**Searching among indium-doped crystals for a crystal with a chosen substitution energy**

This search looks among 14 indium-doped crystals for a substitution energy of 5.524 eV within 0.200 eV. Each candidate is calculated in turn with PBE+D3(BJ) in GPAW. Each candidate's change in volume per atom, taken from earlier calculations, appears in the following table.

| candidate | crystal structure | defect | change in volume (%) |
|---|---|---|---|
| TaSnSe4 | P2/m | In-doped, cell of 24 atoms | -0.053 |
| Ga2SeS | P-6m2 | In-doped, cell of 32 atoms | 1.099 |
| HfTe2 | CdI2 type | In-doped, cell of 27 atoms | 1.867 |
| ZrSnSe4 | P2/m | In-doped, −3% biaxial strain in the (100) plane, cell of 24 atoms | -0.494 |
| TiMoSeS3 | P3m1 | In-doped, cell of 24 atoms | 2.398 |
| MoSnS4 | P-6m2 | In-doped, cell of 24 atoms | 0.001 |
| WMoS4 | R3m | In-doped, cell of 24 atoms | 2.977 |
| W2Mo2Se5S3 | P3m1 | In-doped, cell of 36 atoms | 2.148 |
| MoSeS | P3m1 | In-doped, cell of 36 atoms | 1.892 |
| GeSnS4 | P3m1 | In-doped, cell of 24 atoms | -1.208 |
| Ga4TeSe2S | P3m1 | In-doped, cell of 32 atoms | 1.045 |
| TaMoS4 | P-6m2 | In-doped, cell of 24 atoms | 3.834 |
| NbWSe4 | P-6m2 | In-doped, cell of 24 atoms | 3.533 |
| TaWS4 | P-6m2 | In-doped, cell of 24 atoms | 2.098 |

Earlier results for indium-doped crystals show that those with a larger change in volume per atom mostly have a higher substitution energy. This guides the choice among the candidates. The search begins with In-doped TaWS4, which gives 4.212 eV. Too low. Next is In-doped WMoS4, whose change in volume per atom of 2.977 % is larger, with a result of 5.495 eV. The search is complete after two runs, since this crystal meets the target.